Which of these 10 sheets that contain tin has a minimum direct gap of 2.09 eV, give or take 0.03 eV? One candidate at a time, LDA calculations in CP2K answer that.

The table below lists the mean nearest-neighbour distance of each candidate, as known from earlier calculations.

```
candidate            form  mean nearest-neighbour distance (Å)
ZrTiSn2S8        2 layers                               2.4388
Sn2BiSb3Te8  single layer                               3.0204
SnBiSbS4     single layer                               2.7401
ZnSnSe2      single layer                               2.5272
SnBiSbSe4    single layer                               2.8533
Sn3Se4S2         2 layers                               2.6226
SnO              2 layers                               2.2073
ZrTiSn2Se8   single layer                               2.5788
TiSn4S10         2 layers                               2.4957
CdSn3O4      single layer                               2.1501
```

Among sheets that contain tin, a larger mean nearest-neighbour distance mostly goes with a smaller minimum direct gap, at least in earlier results. That is a useful guide here.

I began with TiSn4S10 and got a minimum direct gap of 0.90 eV. That is too low, so a crystal with a smaller mean nearest-neighbour distance comes next: SnO, whose mean nearest-neighbour distance is 2.2073 Å. It gives 2.09 eV. With that, the search is over, since this crystal meets the target within tolerance.